For Y10Si3Ge3 (P-62m), which strain along [0001] under uniaxial stress brings the volume per atom to 24.60 Å³, within 0.03 Å³? Each trial is a PBE calculation in Quantum ESPRESSO. The available settings are -2.25, -1.5, -0.75 and 0 %. There are no runs at any other setting.

Starting point: 0 %, which gives 24.93 Å³. We know that stretching a crystal usually gives it more volume. With the current value too high, that points to −1.5 %, and the run there gives 24.68 Å³. A linear estimate from the last two runs gives about −1.98 %. The closest available setting is −2.25 %, and it gives 24.55 Å³. So the target of 24.60 Å³ is bracketed by the neighbours −2.25 % and −1.5 %, yet both fall outside the tolerance. That ends the search with no setting found. −2.25 % is closest, giving 24.55 Å³. On a straight line between the two, the target would sit at about −1.96 %.